Which of these 14 crystals of three elements has a minimum direct gap of 7.110 eV, to within 0.200 eV? We find out by calculating candidates one after another with HSE06@PBE in GPAW 26.7.0. Structural relaxation was done separately and earlier, with PBE+D3(BJ).

The table gives the mean atomic mass of each candidate, which is known in advance.

<table>
<tr><th>candidate</th><th>structure</th><th>mean atomic mass (u)</th></tr>
<tr><td>Bi4Se3S3</td><td>C2/m</td><td>117</td></tr>
<tr><td>Sb2TeSe2</td><td>R-3m</td><td>106</td></tr>
<tr><td>HfSnSe4</td><td>P-3m1</td><td>102</td></tr>
<tr><td>WMoO4</td><td>Cm</td><td>57</td></tr>
<tr><td>CdHgBr4</td><td>C2/m</td><td>105</td></tr>
<tr><td>Ga7InTe8</td><td>P3m1</td><td>101</td></tr>
<tr><td>AgIO4</td><td>I-42m</td><td>50</td></tr>
<tr><td>WTeS</td><td>P-3m1</td><td>114</td></tr>
<tr><td>MgI2O6</td><td>P3</td><td>42</td></tr>
<tr><td>BeBrCl</td><td>Ima2</td><td>41</td></tr>
<tr><td>W2TeSe3</td><td>P-3m1</td><td>122</td></tr>
<tr><td>CdHgI4</td><td>P-4m2</td><td>137</td></tr>
<tr><td>Zn2BrCl3</td><td>P3m1</td><td>53</td></tr>
<tr><td>Li4I3Cl</td><td>P3m1</td><td>55</td></tr>
</table>

Among crystals of three elements, those with a higher mean atomic mass mostly have a smaller minimum direct gap, judging by earlier results. That shapes which candidate we try. We start with Li4I3Cl. Its minimum direct gap is 5.287 eV. Since the value is too low, we try BeBrCl, which has a lower mean atomic mass of 41 u. Result: 7.049 eV. This is the crystal we were looking for, so the search stops after two runs.